Suppose we want the mean nearest-neighbour distance of SrPtTeO6 (P312) to be 2.0187 Å, within 0.0010 Å. At which biaxial strain in the (0001) plane does this happen? We find out through calculations with PBEsol, run in VASP. Only -4.5, -3, -1.5 and 0 % are available as settings for the runs, and any answer must be chosen from among them.

To get started, we calculate at 0 % and obtain 2.0283 Å.

Because the current value is too high, we need to push it the other way. Here a basic physical fact helps: stretching a crystal usually moves its atoms apart. Following it, we choose −1.5 % and obtain 2.0189 Å. The result lies within the tolerance, which means the search is finished. Reaching 2.0187 Å took two runs.